## Selection of molybdenum vacancies by defect formation energy

This entry searches 10 molybdenum vacancies for a defect formation energy of 3.606 eV, allowing a deviation of 0.100 eV. Each candidate is calculated separately with SevenNet-0+D3(BJ) in SevenNet 0.13.0. For each of the candidates, the outward shift of the neighbours is already known from previous calculations and is shown below.

| candidate | crystal structure | defect | mean outward shift of neighbours (Å) |
|---|---|---|---|
| MoS2 | P6_3/mmc | Mo vacancy, cell of 23 atoms | -0.05 |
| WMoSeS3 | P3m1 | Mo vacancy, cell of 23 atoms | -0.03 |
| WMoSe4 | P-6m2 | Mo vacancy, cell of 23 atoms | -0.12 |
| WMo2Se3S3 | Cm | Mo vacancy (next to 2 S and 4 Se), cell of 26 atoms | -0.10 |
| Mo4Se3S5 | P3m1 | Mo vacancy (site 2 of 4), cell of 35 atoms | -0.12 |
| Mo4SeS7 | Pm | Mo vacancy (site 2 of 4), cell of 23 atoms | 0.01 |
| MoSeS | P-6m2 | Mo vacancy (next to 6 S), cell of 23 atoms | -0.02 |
| WMoSe2S2 | P3m1 | Mo vacancy, cell of 23 atoms | -0.10 |
| WMoS4 | P-6m2 | Mo vacancy, +2% biaxial strain in the (0001) plane, cell of 23 atoms | -0.03 |
| WMoTe2S2 | P3m1 | Mo vacancy, cell of 23 atoms | -0.08 |

The selection is guided by a trend found earlier for molybdenum vacancies: those with a larger outward shift of the neighbours tend to have a higher defect formation energy. The first candidate is the Mo vacancy in WMoS4, for which the defect formation energy comes out as 5.730 eV. This is too high, so a crystal with a smaller outward shift of the neighbours is taken next: the Mo vacancy in WMoSe4, whose outward shift of the neighbours is -0.12 Å. It gives 3.703 eV. This crystal is the one sought, and the search concludes after two runs.